Goal: a lattice parameter a of 4.54 Å for VBO4 (I-4), within 0.03 Å, by tuning the pressure. Calculations: PBE in CP2K. I can only run the calculations at 0, 2, 4 and 6 GPa.

At 0 GPa the result is 4.96 Å.
The current value is too high, and pressure usually shortens the lattice parameters. That points me to 2 GPa, which came out at 4.71 Å.
The linear estimate from the last two runs is about 3.4 GPa. I used 4 GPa, the closest setting, and got 4.53 Å.
This is within tolerance, so the search ends after three runs.